Search for the pressure that gives Al2Fe4Co (R-3m) a target density

At which pressure does Al2Fe4Co (R-3m) have a density of 7.27 g/cm³? A deviation of up to 0.01 g/cm³ is accepted. The search uses PBEsol calculations run in VASP 6.6.1. Runs are possible only at the following settings: 0, 2, 4 and 6 GPa.

The first run is made at 0 GPa. It gives 7.12 g/cm³.

The current value is too low. It is known that pressure raises the density. The next setting is chosen on that basis. The run uses 4 GPa. It gives 7.27 g/cm³. This matches the target of 7.27 g/cm³ closely enough. The search ends.